One by one, 12 crystals that contain zinc are calculated with PBEsol in Quantum ESPRESSO, with the goal of finding a band gap of 2.373 eV within 0.090 eV. Each candidate's mean nearest-neighbour distance is known from earlier calculations. These values are shown below.

| candidate | mean nearest-neighbour distance (Å) |
|---|---|
| Mg3ZnSe4 (P-43m) | 2.500 |
| Cs2ZnSnI6 (P4/m) | 3.080 |
| V2ZnCdO7 (C2) | 1.783 |
| YZnAu (I4mm) | 2.880 |
| NaZnAs (P4/nmm) | 2.727 |
| La6ZnGeC2 (P4/mmm) | 2.754 |
| Zn3CdHg2Te3Se3 (P31m) | 2.588 |
| ZnBeCdTe3 (P3m1) | 2.562 |
| ScZn (CsCl type) | 2.853 |
| MgZn2Cd2Te5 (Imm2) | 2.705 |
| CsZnP (P-6m2) | 2.794 |
| HfZn2SiO6 (R3) | 1.873 |

Earlier results for crystals that contain zinc show that those with a larger mean nearest-neighbour distance mostly have a smaller band gap. This trend guides the choice among the candidates. The search starts with Zn3CdHg2Te3Se3, whose band gap is found to be 0.000 eV. This is too low, so a crystal with a smaller mean nearest-neighbour distance is chosen next: V2ZnCdO7, with a mean nearest-neighbour distance of 1.783 Å. It gives 2.361 eV. Since this result falls within the tolerance, this is the crystal that was sought, found after two runs.